Task: tune the share of Ir replaced by Co until Ga3Ir (P4_2/mnm) has a formation energy of −0.325 eV/atom, within 0.003 eV/atom. All runs are PBEsol in GPAW. The available settings are limited to 0, 25, 50, 75 and 100 %, and the answer must be sought among these.

The first run, at 50 %, gives −0.343 eV/atom. Too low so far. To see which direction helps, a second run at 100 %: −0.311 eV/atom. From a straight line through the two latest results, the target should be near 78 %. At 75 %, the closest option, the result is −0.326 eV/atom. That is within the tolerance, so the search stops here after three runs.